Among 11 crystals of space group Pmm2, one with a formation energy of -0.7177 eV/atom, within 0.0700 eV/atom, is sought. Candidates are calculated one at a time with PBE in VASP 6.6.1.

The mean nearest-neighbour distance of each candidate, known from earlier calculations, is listed below.

```
candidate    mean nearest-neighbour distance (Å)
Nb3Al3Ru2                                  2.668
AlSb3As4                                   2.653
Al2CuAg                                    2.682
Zr2HfGeO8                                  2.018
MgCd2SnS4                                  2.532
HfTi2NbN4                                  2.148
VMo3P4                                     2.429
FeNi6Pt                                    2.511
TiGe2SnO6                                  1.975
Ba4AlSn3                                   3.288
Ti2NbAl3Co2                                2.590
```

Since earlier results for crystals of space group Pmm2 mostly pair a larger mean nearest-neighbour distance with a higher formation energy, the search is steered accordingly.

The first candidate is FeNi6Pt, with a formation energy of -0.0560 eV/atom.

Since the result is too high, HfTi2NbN4 is taken next, with its smaller mean nearest-neighbour distance of 2.148 Å. It gives -1.5553 eV/atom.

The last two results, joined by a straight line, point to a mean nearest-neighbour distance of about 2.351 Å. Of the remaining crystals, VMo3P4, with 2.429 Å, is closest and gives -0.7212 eV/atom.

This crystal is therefore the one sought, found after three runs.